# Pressure required for a target Fermi velocity in Ta (bcc)

The pressure at which Ta (bcc) has a Fermi velocity of 6.2 ×10⁵ m/s (tolerance 0.1 ×10⁵ m/s) is determined from a series of PBE calculations with GPAW 26.7.0. Calculations are available only at 0, 5, 10 and 20 GPa.

The search begins at 5 GPa with a result of 6.0 ×10⁵ m/s. The result lies below the target. To find out which way the value moves, a run at 0 GPa is made, giving 5.9 ×10⁵ m/s. The change went against the target, so the next setting, 20 GPa, lies on the other side. It gives 6.5 ×10⁵ m/s. A straight line through the last two runs reaches the target at about 10.0 GPa. The nearest available setting is 10 GPa, which gives 6.2 ×10⁵ m/s. This meets the target within the tolerance. No further runs were made.